Calculations with LDA in SIESTA were used to find the biaxial strain in the (001) plane that brought the volume per atom of Ba2ZrSnO6 (P4/mmm) to 13.877 Å³, within 0.050 Å³. We could run the calculations at -2.4, -1.2, 0, +1.2 and +2.4 %, and at no other settings.

The series began at 0 %, with a result of 14.108 Å³. The value so far was too high. Since stretching a crystal usually gives it more volume, the next run used −1.2 %, on the side this pointed to, and gave 13.858 Å³. This result was close enough to the target of 13.877 Å³, within the tolerance, and the search was finished.